### Exercise: choosing from crystals that contain aluminium by volume per atom

The exercise asked which of 12 crystals that contain aluminium had a volume per atom of 12.55 Å³, within 0.90 Å³. The volume per atom was calculated with PBE in the unnamed plane-wave code, one candidate at a time. Before any runs were made, the mean atomic mass of every candidate was available, and the table listed it.

```
candidate	mean atomic mass (u)
ScAl2As3 (P-62m)	54
CrAlBN2 (P4/mmm)	24
AlGa3Sb2 (P6/mmm)	80
Sc2AlAs3 (P6/mmm)	57
YAl2N3 (P6/mmm)	31
Al2O5 (C2/m)	19
AlP5 (P4/mmm)	30
KAlPb3 (cubic perovskite)	138
Al3NiPd2 (P-3m1)	59
Al3P5 (Pm-3m)	29
ScAl3 (Cu3Au type)	31
TiAl3Ni2 (P4/mmm)	41
```

Among crystals that contain aluminium, earlier results showed that the volume per atom was mostly larger where the mean atomic mass was higher. The search followed this trend.

The first candidate was AlGa3Sb2, whose volume per atom came out as 35.22 Å³. Being too high, the result led to the choice of Al2O5, a crystal with a lower mean atomic mass of 19 u, which yielded 12.47 Å³. This crystal fell within the tolerance, so the search was complete after two runs.